Target: a band gap of 1.060 eV, within 0.060 eV. Candidates: 15 crystals of three elements. Method: vdW-DF-cx in VASP, one candidate per run. The structures used here come from a prior relaxation with rVV10.

For each candidate, the mean atomic mass is known in advance. The table lists it.

| candidate | structure | mean atomic mass (u) |
|---|---|---|
| Mo2SeS3 | P3m1 | 61.18 |
| Al4BiSb3 | I4mm | 85.27 |
| ZrMo3Te8 | Pm | 116.66 |
| HfSeS | Cm | 96.51 |
| MgGeO2 | P4/nmm | 32.23 |
| H6Se4C13 | P-1 | 20.79 |
| Zr2SeS3 | P3m1 | 59.60 |
| Tl4BiSb3 | I4/mmm | 173.97 |
| ZnSn3O4 | P4mm | 60.69 |
| ZnWO4 | C2/c | 52.20 |
| MgSn3O4 | P4mm | 55.55 |
| ZrSeS | Cm | 67.42 |
| VPtTe4 | P2/m | 126.07 |
| In2ICl | Amm2 | 98.00 |
| Ga4BiSb3 | I4mm | 106.64 |

Earlier results for crystals of three elements show that those with a higher mean atomic mass mostly have a smaller band gap. This guides the choice of candidates.

The first candidate is HfSeS. Its band gap comes out as 0.718 eV.

This is too low, so the next candidate has a lower mean atomic mass: Al4BiSb3, with 85.27 u. It gives 0.000 eV.

Contrary to the rule of thumb, Al4BiSb3 lies further from the target. Factors other than the mean atomic mass play a part. The search goes on. Since the value is below the target, the search moves to a lower mean atomic mass. MgGeO2, at 32.23 u, yields 1.067 eV.

This crystal is the one sought, and the search stops after three runs.